Which of 10 crystals that contain magnesium has a formation energy of -1.218 eV/atom, within 0.020 eV/atom? The formation energy is calculated for one candidate at a time, with SOGGA in VASP 6.6.1. We start from known values of the volume per atom. Earlier calculations give them for all candidates, as listed below.

| candidate | volume per atom (Å³) |
|---|---|
| CaMgGaAgSe4 (I-4) | 26.83 |
| Mg2AlCuSe4 (I-42m) | 23.45 |
| MgCdSe2 (Cm) | 26.93 |
| Mg2Zn3TeSe4 (R3m) | 24.81 |
| Mg3BeSe4 (P-43m) | 23.42 |
| MgBe3Se4 (P-43m) | 18.95 |
| MgZn3SeS3 (R3m) | 20.61 |
| MgBi2O6 (P4_2/mnm) | 12.76 |
| MgBi2O6 (P-42_1m) | 13.11 |
| MgBi2O6 (Cmmm) | 12.90 |

Earlier results for crystals that contain magnesium show a trend. Those with a larger volume per atom mostly have a higher formation energy. We use this to guide the choice. The first candidate is CaMgGaAgSe4. Its formation energy comes out at -0.861 eV/atom. This is too high, so the next candidate has a smaller volume per atom: MgBe3Se4, with 18.95 Å³. It gives -0.771 eV/atom. For MgBe3Se4, the value moved away from the target. The rule of thumb fails here, and the volume per atom alone does not decide the result. The search continues. Since the value is too high, we move to a smaller volume per atom. The candidate is MgBi2O6 (P4_2/mnm) (12.76 Å³), which gives -1.320 eV/atom. Joining the last two results by a straight line points to a volume per atom near 13.91 Å³. MgBi2O6 (P-42_1m) is nearest among those left, with 13.11 Å³, and gives -1.220 eV/atom. The value fits the target within the tolerance. The search ends after four runs.